This search goes through 8 crystals of space group Cc to find a band gap of 0.80 eV within 0.05 eV. The calculations use r2SCAN in GPAW 26.7.0, one candidate at a time.

Earlier calculations provide the formation energy for every candidate. The following table collects these values.

\begin{tabular}{lr}
\hline
candidate & formation energy (eV/atom) \\
\hline
Na3BSe2S & -1.024 \\
Si2Ge3Sn & 0.045 \\
AlCuSeS & -0.868 \\
Al3Sb2As & -0.380 \\
AlAuSeS & -0.722 \\
AlAgSeS & -0.829 \\
GaInS3 & -0.782 \\
Zn4Se3S & -0.886 \\
\hline
\end{tabular}

Earlier results for crystals of space group Cc show that those with a higher formation energy mostly have a smaller band gap. This guides the choice among the candidates.

Starting with Si2Ge3Sn, the result is 0.65 eV.

Too low a result calls for a lower formation energy. The candidate AlAuSeS, at -0.722 eV/atom, gives 1.87 eV.

Too high a result calls for a higher formation energy. The candidate Al3Sb2As, at -0.380 eV/atom, gives 1.52 eV.

The search ended without a match after three runs. Based on the results so far and the search rule, the sought crystal should have a formation energy between -0.380 eV/atom and 0.045 eV/atom. None of the untried candidates falls in this range. The closest result was that of Si2Ge3Sn, with 0.65 eV.